The aim was to find the biaxial strain in the (10-10) plane at which the in-plane stress of MgZn5O6 (P3m1) reached -4.881 GPa within 0.500 GPa. This was determined from PET-OMAD-S calculations in UPET 0.3.1. The grid of settings comprised -3, -1.5, +1.5 and +3 % only.

The search began at +1.5 %, where the value was 2.727 GPa. Because more stretching needs more tensile stress, and the result up to that point was too high, -3 % was chosen next. It gave -5.101 GPa.

The result met the target of -4.881 GPa within the tolerance, so no further runs were made. Between the runs, interpolation gave about -2.87 % as the setting for exactly -4.881 GPa.